At what biaxial strain in the (010) plane does the volume per atom of Ni4SiGe3 (Pm) reach 13.611 Å³, within 0.008 Å³? We answer this with PBE calculations in CP2K. Only 0, +1, +2 and +3 % can be used as settings for the runs.

The run at 0 % comes out at 13.486 Å³. Stretching a crystal usually gives it more volume, as is well established. With the value too low, the search moves to +1 % and obtains 13.591 Å³. That step went the right way but not far enough, so we moved on to +2 %, which gives 13.614 Å³. That falls within the tolerance, which ends the search after three runs. Interpolated between the runs, +1.87 % would give 13.611 Å³ exactly.

The full sequence of runs is set out below in the order in which they were made.

| strain (%) | volume per atom (Å³) |
|---|---|
| 0 | 13.486 |
| 1 | 13.591 |
| 2 | 13.614 |